The aim is to identify one of 12 crystals of four elements with an elastic constant C33 of 72.64 GPa, accurate to 2.00 GPa, and Stillinger-Weber calculations in LAMMPS are carried out candidate by candidate.

The mean nearest-neighbour distance of each candidate is known from earlier calculations and is listed in the following table.

| candidate | mean nearest-neighbour distance (Å) |
|---|---|
| Zn3TeSeS (P3m1) | 2.46 |
| Zn2CdHgTe4 (P3m1) | 2.68 |
| Cd5HgTe4Se2 (P3m1) | 2.71 |
| Zn3Cd2Te2Se3 (R3m) | 2.55 |
| Hg4TeSe2S (P3m1) | 2.62 |
| Zn6Te2Se3S (P3m1) | 2.47 |
| Zn3Cd5SeS7 (P3m1) | 2.44 |
| CdHgSeS (R3m) | 2.55 |
| CdHg3Se2S2 (P3m1) | 2.56 |
| Zn3CdSeS3 (R3m) | 2.40 |
| ZnHg2SeS2 (I-4m2) | 2.47 |
| CdHg6Te4Se3 (R3m) | 2.70 |

Earlier results for crystals of four elements point to a common trend: where the mean nearest-neighbour distance is larger, the elastic constant C33 is mostly lower. This relation guided the choice of candidates. Calculated first, Zn3TeSeS has an elastic constant C33 of 125.73 GPa. As the result exceeds the target, the search turns to a crystal with a larger mean nearest-neighbour distance, namely CdHg6Te4Se3 (2.70 Å), and obtains 72.41 GPa. The crystal thus satisfies the requirement, and the search concluded after two runs.